The search covers 13 crystals of space group Cmmm and seeks a formation energy of −2.3434 eV/atom, within 0.1000 eV/atom. Each step is one PBEsol calculation in GPAW 26.7.0. For all candidates, the mean atomic mass is already available:

| candidate | mean atomic mass (u) |
|---|---|
| HfTi4Ta2VSi8 | 63.0 |
| MoSiO4 | 31.3 |
| In3Ni2Ag | 95.0 |
| TlBiCl4 | 92.5 |
| Rb6BrCl5 | 64.2 |
| AgRu | 104.5 |
| YNiSi3 | 46.4 |
| WMoSi4 | 65.4 |
| HfSiO4 | 45.1 |
| FeAgF4 | 40.0 |
| ZnCu3F8 | 34.0 |
| CuRh | 83.2 |
| ZrNb3 | 92.5 |

Earlier results for crystals of space group Cmmm show that those with a higher mean atomic mass mostly have a higher formation energy. This guides the choice.

1. The first candidate is ZnCu3F8. Its formation energy comes out as −1.6460 eV/atom.
2. Since the value is too high, the next candidate has a lower mean atomic mass: MoSiO4, with 31.3 u. Result: −2.2752 eV/atom.

This is the crystal sought, and the search stops here after two runs.